For SiO2 (P6_222), I searched for the strain along [1-100] under uniaxial stress that brings the band gap to 6.05 eV ± 0.01 eV. All runs used PBE in CP2K 2026.2. The crystal structures were relaxed beforehand with PBEsol. In this setup, runs are possible only at 0, +1.5, +3 and +4.5 %.

At 0 %, the first result was 6.10 eV. Because the first result was too high at the extreme setting, only one side of the range is left to search. I took +3 % next and obtained 5.97 eV.

A straight line through the last two runs reaches the target at about +1.2 %. The nearest available setting is +1.5 %, which gave 6.05 eV. The result lies within the tolerance of the target, so no further runs are needed.